Sought: a crystal among 10 crystals of three elements whose band gap is 1.4 eV, within 0.1 eV. The band gap is obtained with r2SCAN+rVV10 in VASP 6.6.1, for one candidate at a time. The geometries were taken from an earlier relaxation with PBE.

Below, the mean atomic mass, already known for every candidate, is listed.

| candidate | structure | mean atomic mass (u) |
|---|---|---|
| K4P3Br3 | Cm | 48.90 |
| Zr4Hf3Sn | Pmm2 | 127.38 |
| HfTi3Si4 | Pm | 54.30 |
| MgZrN2 | R-3m | 35.89 |
| MgZn3S4 | Pm-3m | 43.59 |
| AlGaO3 | Cm | 28.94 |
| La5YO9 | P3m1 | 61.83 |
| GaAlSb2 | Cm | 85.06 |
| Ni4SiGe | P-6m2 | 55.91 |
| CoBiO3 | P4mm | 63.18 |

A trend known from earlier results for crystals of three elements was used: a higher mean atomic mass mostly goes with a smaller band gap.

The calculation for the first candidate, Ni4SiGe, yields 0.0 eV. A crystal with a lower mean atomic mass is required, as the last value is too low. AlGaO3, whose mean atomic mass is 28.94 u, yields 3.6 eV. The straight line through the two latest results indicates a mean atomic mass of about 45.42 u. Among those left, MgZn3S4, at 43.59 u, is nearest. It yields 0.2 eV. A straight line through the last two results puts the target at a mean atomic mass of about 38.42 u. Of the remaining candidates, MgZrN2 comes closest with 35.89 u, and it gives 1.4 eV. The target 1.4 eV is thereby met, so this crystal was taken as the one looked for.